### Selecting from crystals of two elements by volume per atom

Our task is to find, among 11 crystals of two elements, a crystal whose volume per atom is 25.0 Å³, within 1.0 Å³. Each candidate is calculated in turn with PBE, using VASP. The following table gives the mean atomic mass of all candidates, known before the search begins.

| candidate | structure | mean atomic mass (u) |
|---|---|---|
| PdGe5 | P-6m2 | 78.26 |
| B3C2 | I4/mmm | 11.29 |
| Al5P2 | I-4m2 | 28.12 |
| BiTe | Pm | 168.29 |
| Pb3F2 | R-3m | 131.92 |
| Ga3H | P6_3/mmc | 52.54 |
| MoH6 | P-3m1 | 14.57 |
| Sb3Se | Fm-3m | 111.06 |
| Bi2Te | P4_2/nmc | 181.85 |
| InB | R-3m | 62.81 |
| PbSe | P6_3mc | 143.09 |

To choose the next candidate, we use a trend seen in earlier results for crystals of two elements: where the mean atomic mass is higher, the volume per atom is mostly larger as well. Starting with Bi2Te, we obtain 37.4 Å³. Since we are above the target, we choose a crystal with a lower mean atomic mass. Sb3Se, at 111.06 u, gives 25.6 Å³. The search is finished, since this crystal comes close enough to 25.0 Å³. It took two runs.